The task: find the thickness of a film with (110) faces that gives YScN2 (P4/mmm) an electron affinity of 2.412 eV, within 0.040 eV. We calculate with PBE in VASP 6.6.1. PBEsol provides the relaxed structures. The calculations here start from them. We can run the calculation only at 4.7, 7, 9.4 and 11.7 Å.

At 9.4 Å the calculation gives 3.031 eV.

Too high. To find the direction we need a second point. At 11.7 Å the result is 3.145 eV.

Wrong direction. We switch to 7 Å on the other side and get 2.979 eV.

The last step goes the right way but not far enough. We move on to 4.7 Å. It gives 2.401 eV.

Target met: 4.7 Å yields 2.401 eV. This takes four runs.